### Candidates for a target formation energy among crystals of space group P3m1 that contain selenium

Sought: a crystal, out of 11 crystals of space group P3m1 that contain selenium, whose formation energy is within 0.0300 eV/atom of -0.1905 eV/atom. Method: PBEsol+D3(BJ). Program: SIESTA 5.4.2. One candidate per run.

Candidates and their known mean atomic mass:

```json
[
  {"candidate": "Zn2HgTe2Se", "mean atomic mass (u)": 111},
  {"candidate": "Zn2SeS", "mean atomic mass (u)": 60},
  {"candidate": "Zn3HgTe2Se2", "mean atomic mass (u)": 101},
  {"candidate": "Mg2ZnCdSe4", "mean atomic mass (u)": 68},
  {"candidate": "MgZnSe2", "mean atomic mass (u)": 62},
  {"candidate": "BiSbSe2", "mean atomic mass (u)": 122},
  {"candidate": "In4Se3S", "mean atomic mass (u)": 91},
  {"candidate": "Hg2SeS", "mean atomic mass (u)": 128},
  {"candidate": "Mg2SeS", "mean atomic mass (u)": 40},
  {"candidate": "Cd2SeS", "mean atomic mass (u)": 84},
  {"candidate": "Ga4TeSeS2", "mean atomic mass (u)": 69}
]
```

Earlier results for crystals of space group P3m1 that contain selenium show that those with a higher mean atomic mass mostly have a higher formation energy. This guides the choice of candidates.

1. First, Zn2SeS is calculated, giving -0.6717 eV/atom.
2. Below target, so the next choice is Zn3HgTe2Se2, with a higher mean atomic mass of 101 u. It yields -0.2060 eV/atom.

With a deviation from -0.1905 eV/atom inside the tolerance, this crystal is the one sought.